We want the biaxial strain in the (0001) plane that brings the strain normal to the plane of Al5In2Sb2As5 (R3m) to -0.49 %, give or take 0.10 %. Calculations with PET-OMat-S, run in UPET, are used to find it. Worth bearing in mind that runs are limited to -2, -1, +1 and +2 %.

At +2 % the calculation returns -1.03 %. Current result too low. Physically, a crystal that is stretched in a plane usually gets thinner across it. That points towards -1 %, which returns 0.54 %. On a straight line through the last two results, the target would lie at about +1.0 %. The nearest setting to hand is +1 %. It gives -0.55 %. This meets the target of -0.49 % to within the tolerance, and the search ends.